Our search covers 16 crystals of space group C2/m. The target is a Debye temperature of 652.48 K with a tolerance of 20.00 K. Each step is one calculation with MACE-MPA-0 in MACE 0.3.16. Before we begin, it helps to see what is known. Earlier calculations give the following mean nearest-neighbour distances for the candidates.

| candidate | mean nearest-neighbour distance (Å) |
|---|---|
| TiTaAl2 | 2.80 |
| FePd3 | 2.69 |
| MnFeNi4Pt2 | 2.61 |
| Zn2Al5 | 2.81 |
| ScIn3Cu4O8 | 1.94 |
| Ta6WB7 | 2.28 |
| Ta3AlC4 | 2.19 |
| ZrHf5N6 | 2.25 |
| Nb2Mo4N3 | 2.10 |
| MnSb4 | 2.64 |
| Ti2W3Si4 | 2.59 |
| LuAlSe3 | 2.58 |
| TiNbVN3 | 2.07 |
| FeCoW4B4 | 2.10 |
| Hf2Ti3NbC6 | 2.22 |
| Ti6C5 | 2.07 |

In earlier results for crystals of space group C2/m, crystals with a larger mean nearest-neighbour distance mostly show a lower Debye temperature. The choice of candidate follows this trend.

1. We begin with TiTaAl2. Its Debye temperature comes out as 400.19 K.
2. The value is below the target. We therefore choose Ta6WB7, which has a smaller mean nearest-neighbour distance of 2.28 Å, and obtain 572.51 K.
3. That is too low, so next we pick a crystal with a smaller mean nearest-neighbour distance: Nb2Mo4N3, at 2.10 Å. It gives 404.17 K.
4. For Nb2Mo4N3 the value went the wrong way, although the rule of thumb said otherwise. The mean nearest-neighbour distance alone does not decide the outcome, and we continue. We are below the target, so the next crystal should have a smaller mean nearest-neighbour distance. TiNbVN3 fits, with 2.07 Å, and gives 645.28 K.

This is within the tolerance of the target, so this crystal is the one we were looking for.